**Searching crystals that contain aluminium for a chosen formation energy**

We search among 11 crystals that contain aluminium for one with a formation energy of −0.2625 eV/atom. A difference of 0.0300 eV/atom is allowed. Each candidate is calculated in turn with PBEsol in VASP. The table shows the volume per atom for each candidate. These values come from earlier calculations.

```
candidate   structure  volume per atom (Å³)
Al3Pd2          P-3m1                 15.78
Al4Ni3Pt        Im-3m                 12.50
AlOs2Mo       Heusler                 14.18
AlSbN2             Cm                 15.00
AlAg        NiAs type                 16.25
Al2GaIn2N5      I-4m2                 12.49
Al5CuPt2           Pm                 14.61
Al3GaS4         I-42m                 19.62
AlGa5Sb6         P3m1                 28.67
AlGaIn2As4         Cm                 25.44
InAlSb2         F-43m                 31.87
```

Earlier results hold a useful hint for crystals that contain aluminium. Those with a larger volume per atom tend to have a higher formation energy. So the volume per atom guides the search.

First we calculate Al3Pd2. Its formation energy is −0.7914 eV/atom.

The value is below the target. Next comes AlGa5Sb6, whose volume per atom is larger at 28.67 Å³. The result is −0.1029 eV/atom.

A linear estimate through the two most recent results gives a volume per atom of about 25.68 Å³. Of the candidates still available, AlGaIn2As4 lies nearest at 25.44 Å³, and its result is −0.2701 eV/atom.

With this crystal the search is complete.